### Finding a target density among crystals that contain nickel

Using LDA in GPAW 26.7.0, I compute the density of one candidate after another among 12 crystals that contain nickel until one is at 6.9 g/cm³ to within 0.1 g/cm³. For each candidate I already have the mean atomic mass:

```
candidate,structure,mean atomic mass (u)
CoNiB2,P4/mmm,34.81
CoNi,P4/mmm,58.81
MgNiBi,half-Heusler,97.33
CaNi2As2,I4/mmm,61.46
MgNi2Sb,Heusler,65.86
Y2Ni2SiTe,R3m,75.15
LiGaNi,P-62m,45.12
YNiC2,Amm2,42.91
ZnNi,WC type,62.04
MnAl2Ni,P4/mmm,41.90
Ni2Sn,P6_3/mmc,78.70
ScNiSb,half-Heusler,75.14
```

From what I have seen before for crystals that contain nickel, the mean atomic mass and the density tend to rise together. I pick candidates on that basis. I started with YNiC2 and got 6.2 g/cm³. That falls short, so I went to a higher mean atomic mass with LiGaNi (45.12 u): 6.3 g/cm³. Below target. Next candidate: CoNi, mean atomic mass 58.81 u, which is higher. It gives 9.7 g/cm³. I am closing this search without a match. Going by the results so far and the rule I used to pick candidates, the crystal I want should have a mean atomic mass between 45.12 u and 58.81 u, but none of the untried candidates falls in that range. The closest I got, after three runs, was 6.3 g/cm³, for LiGaNi.